# Finding the pressure that gives Fe2NiPd (P3m1) a desired volume per atom

The question addressed here is at which pressure the volume per atom of Fe2NiPd (P3m1) reaches 11.1 Å³, within 0.1 Å³, and it is answered by PET-OMat-S calculations in UPET. Calculations are available only at 0, 5, 10 and 15 GPa, so the answer can be given only in terms of these settings.

The first run, at 0 GPa, gives 12.6 Å³.

The present value is too high. Given that pressure lowers the volume per atom, the appropriate step is towards 5 GPa, and the run at that setting returned 12.3 Å³.

Since the step moved towards the target but did not reach it, the next run goes further in the same direction, to 10 GPa, and returns 11.3 Å³.

The last step went in the right direction but not far enough, so the next run is made further on, at 15 GPa, giving 11.1 Å³.

This falls within the tolerance around the target of 11.1 Å³, so the search closes after four runs.